### Pressure as a control on the lattice parameter b of Y2InCu3O6 (C2/m)

Our target is a lattice parameter b of 10.0024 Å for Y2InCu3O6 (C2/m), within 0.0200 Å. We vary the pressure and calculate each setting with r2SCAN in the unnamed code. The answer has to come from a fixed set of settings, because runs are possible only at 0, 4, 8 and 12 GPa.

The first run, at 8 GPa, gives 10.1285 Å. The value so far is too high. Since pressure usually shortens the lattice parameters, we move to 12 GPa, which gives 10.0138 Å. This is within the tolerance, so the search stops here.